We look for a crystal among 10 crystals of space group C2/m with a bulk modulus of 124.0 GPa, to within 4.0 GPa. Each run covers one candidate, with MACE-MPA-0+D3(BJ) in MACE 0.3.16. Earlier calculations have already provided the formation energy of every candidate:

| candidate | formation energy (eV/atom) |
|---|---|
| K2LaScTe4 | −1.36 |
| ScIn3Cu4O8 | −1.57 |
| LaAlCu2O4 | −2.14 |
| As2Se3 | −0.13 |
| MgZnCl4 | −1.69 |
| ZnCd3Cl8 | −1.28 |
| LaAlAg2O4 | −2.06 |
| LaAlAu2O4 | −2.02 |
| AlInCu2O4 | −1.69 |
| MgZnH4O4 | −1.63 |

In earlier results for crystals of space group C2/m, the bulk modulus is mostly lower where the formation energy is higher. This is used to pick candidates.

Starting with MgZnH4O4, we obtain a bulk modulus of 71.1 GPa. This is too low, so next is a crystal with a lower formation energy: LaAlCu2O4, with −2.14 eV/atom. It gives 127.5 GPa. This crystal is therefore the one looked for. Search complete after two runs.